**Tuning the mean nearest-neighbour distance of TiN (rock salt) by strain along [110] under uniaxial stress**

Calculations (PBE, VASP) are used to find at which strain along [110] under uniaxial stress the mean nearest-neighbour distance of TiN (rock salt) equals 2.1100 Å, to within 0.0010 Å. Only the settings -3.6, -2.4, -1.2 and 0 % are available for calculation.

At 0 %, 2.1261 Å is obtained. Result so far: too high. It is known that stretching a crystal usually moves its atoms apart. Accordingly, -2.4 % was run next and gave 2.1093 Å. This falls within the tolerance, so no further settings were tried.